Task: among 16 crystals that contain antimony, find one with a mean nearest-neighbour distance of 2.76 Å (tolerance 0.02 Å). Method: PET-OMat-S, in UPET 0.3.1, one candidate per run.

Candidates and their known mean atomic mass:

```
candidate     structure  mean atomic mass (u)
Al3SbAsP           P3m1                    51
In6Sb5N           P-4m2                   109
SrHfSb2S2          P4mm                    96
Ba4NbSbS8          C2/m                    73
SbAs3Te5Se           Cm                   106
Al2Ga3SbAs3P         Cm                    64
NaSc3HgSbAs3        R3m                    78
MnRhSb6            C2/m                   111
Pd12Sn3Sb          Pmm2                   110
Nb3Sb2             R-3m                   104
Al6Sb2As3P           Pm                    55
LiTl2SbI6         Fm-3m                   130
InPt2Sb          P2_1/m                   157
Ta3SbS10           P4mm                    70
AlSb           wurtzite                    74
ZnSiSbAs             Pc                    73
```

The choice is guided by earlier results for crystals that contain antimony, in which those with a higher mean atomic mass mostly also have a larger mean nearest-neighbour distance.

1. Run 1, Pd12Sn3Sb: 2.81 Å.
2. Too high. Next candidate, lower in mean atomic mass: Nb3Sb2 (104 u), with 2.87 Å.
3. With Nb3Sb2, the result moved away from the target. The rule of thumb fails here, so mean atomic mass is not the only factor. The search continues. Since the last result is too high, the next candidate has a lower mean atomic mass: SrHfSb2S2, at 96 u, giving 2.76 Å.

This meets the target of 2.76 Å, so the search ends with this crystal.